A target volume per atom among crystals that contain tin

Among 15 crystals that contain tin, the task is to identify a crystal whose volume per atom equals 12.636 Å³ within 0.500 Å³. Each candidate in turn is calculated with PBEsol in GPAW 26.7.0. For all candidates the mean atomic mass is available in advance, as shown below.

```json
[
  {"candidate": "Hf2NiPtSn2 (R3m)", "mean atomic mass (u)": 141.4},
  {"candidate": "BaSnO3 (cubic perovskite)", "mean atomic mass (u)": 60.8},
  {"candidate": "ZnSn2Pb3Se6 (P4mm)", "mean atomic mass (u)": 116.5},
  {"candidate": "In2CuAuSn6 (C2)", "mean atomic mass (u)": 120.2},
  {"candidate": "Si2Sn (I4_1/amd)", "mean atomic mass (u)": 58.3},
  {"candidate": "Si5GeSn3C9 (P31m)", "mean atomic mass (u)": 37.6},
  {"candidate": "GeSnN2 (I-42d)", "mean atomic mass (u)": 54.8},
  {"candidate": "BaSrZrSnO6 (Pmmm)", "mean atomic mass (u)": 53.1},
  {"candidate": "CuPd2Sn (P-6m2)", "mean atomic mass (u)": 98.8},
  {"candidate": "ZnCuAgSnS4 (I-4)", "mean atomic mass (u)": 60.5},
  {"candidate": "Mg2SiSnAs4 (I-4)", "mean atomic mass (u)": 61.9},
  {"candidate": "TiSn3Te4S4 (C2/m)", "mean atomic mass (u)": 86.9},
  {"candidate": "SiGeSn (P3m1)", "mean atomic mass (u)": 73.1},
  {"candidate": "GeSn6C (Cm)", "mean atomic mass (u)": 99.6},
  {"candidate": "Na6HgSn2 (C2/m)", "mean atomic mass (u)": 64.0}
]
```

Earlier results suggest a useful rule for crystals that contain tin: where the mean atomic mass is higher, the volume per atom is mostly larger as well. The search followed this rule in choosing candidates.

1. Starting with TiSn3Te4S4, the calculated volume per atom is 26.634 Å³.
2. Since the result lies above the target, the next candidate should have a lower mean atomic mass. This is Si5GeSn3C9, with 37.6 u, and its calculation gives 12.330 Å³.

With 12.330 Å³, Si5GeSn3C9 meets the target of 12.636 Å³, and the search ends after two runs.